## The volume per atom of SiGe4 (Imma) as we varied the biaxial strain in the (010) plane

We wanted to find the biaxial strain in the (010) plane at which SiGe4 (Imma) had a volume per atom of 22.96 Å³, give or take 0.04 Å³. For that we ran PBE in CP2K. Only the settings -2.25, -1.5, -0.75 and 0 % are admissible for the calculations.

Our first try was at −1.5 %, which came out at 22.66 Å³.

Since stretching a crystal usually gives it more volume, and our value was too low, we went to −0.75 % next. It came out at 22.93 Å³. This result was close enough to the target of 22.96 Å³, and the search ended after two runs.